At which strain along [010] under uniaxial stress does the uniaxial stress of TiSi2O6 (C2) come to 0.380 GPa, within 0.090 GPa? This is answered with calculations in VASP 6.6.1, using PBEsol. Runs can be carried out at -2, -1, +1 and +2 % and at no other settings.

A first calculation at +2 % yields 0.905 GPa.

The current value is too high. From physics, more stretching needs more tensile stress. The search therefore moves to +1 %. This run gives 0.430 GPa.

The result lies within the tolerance. The search took two runs in total.